Which biaxial strain in the (001) plane gives GeO2 (rutile) a volume per atom of 9.319 Å³, within 0.020 Å³? This is found by calculation, with rigid-ion Morse in LAMMPS. Runs are possible only at -1.5, -0.75, 0, +0.75 and +1.5 %.

At 0 %, the first calculation gives 9.404 Å³. The value so far is too high. Since stretching a crystal usually gives it more volume, the next setting is -1.5 %, on the side this points to. It gives 9.217 Å³. Drawing a straight line through the last two results puts the target near -0.68 %. At -0.75 %, the nearest available, the value is 9.309 Å³. This is close enough, and the search ends.